This section searches 13 crystals of the Cu3Au type for one whose minimum optical phonon frequency is 211.6 cm⁻¹, within 6.0 cm⁻¹. Each candidate is calculated separately with PBEsol in VASP.

The table below lists the volume per atom of each candidate as obtained in earlier calculations.

```
candidate,volume per atom (Å³)
Ag3Pt,16.084
GdSn3,25.069
MnNi3,10.760
ZrRh3,14.881
HfRh3,14.700
Fe3Si,10.945
ZnAl3,15.785
YAu3,19.535
TiPt3,14.810
CdAu3,17.535
Zn3In,16.896
NbZn3,14.580
Ni3Ru,11.143
```

Among crystals of the Cu3Au type, earlier calculations indicate that those with a larger volume per atom generally have a lower minimum optical phonon frequency, and the selection was made on this basis. The search begins with Ag3Pt, which gives 117.7 cm⁻¹. The result lies below the target, so MnNi3, whose volume per atom is smaller at 10.760 Å³, is calculated next. It yields 221.3 cm⁻¹. A straight line through the last two results puts the target at a volume per atom of about 11.258 Å³. Of the remaining candidates, Ni3Ru comes nearest, with 11.143 Å³, and gives 194.9 cm⁻¹. To raise the result, a candidate with a smaller volume per atom is selected: Fe3Si (10.945 Å³), giving 212.2 cm⁻¹. This crystal is therefore the one sought.